The task is to find, among 11 crystals that contain titanium, one whose formation energy is -0.849 eV/atom within 0.020 eV/atom. The formation energy comes from PET-MAD-S 1.6 calculations in UPET, run for one candidate at a time. The mean nearest-neighbour distance of each candidate is already known from earlier calculations:

```
candidate	structure	mean nearest-neighbour distance (Å)
TiTa3	Cmmm	2.8403
ZrTi3Si3Ge	Pm	2.5256
TiSi2	Cmcm	2.4825
TiRe3Te4S4	R3m	2.4826
TiCu4GeS6	Cm	2.2580
TiWN	P3m1	2.0921
TiTaSi2Ge2	F222	2.5704
HfTiSiC	Pmc2_1	2.2419
Zr4TiC5	C2/m	2.2918
TiNb2Si6	C222	2.5515
Ti2TaVSi8	C222	2.4989
```

The choice follows a trend seen in earlier results for crystals that contain titanium: those with a larger mean nearest-neighbour distance mostly have a higher formation energy as well.

I started with ZrTi3Si3Ge and got a formation energy of -0.785 eV/atom.

That is too high, so the next pick has a smaller mean nearest-neighbour distance: TiSi2, with 2.4825 Å. It gives -0.550 eV/atom.

Against the rule of thumb, TiSi2 took the value further from the target. Clearly the mean nearest-neighbour distance does not decide everything, and the search continues. To bring the value down, the next candidate has a smaller mean nearest-neighbour distance: TiCu4GeS6 (2.2580 Å). The result is -0.674 eV/atom.

To bring the value down, the next candidate has a smaller mean nearest-neighbour distance: TiWN (2.0921 Å). The result is -0.858 eV/atom.

That result is within the tolerance of the target, so this is the crystal the search was after.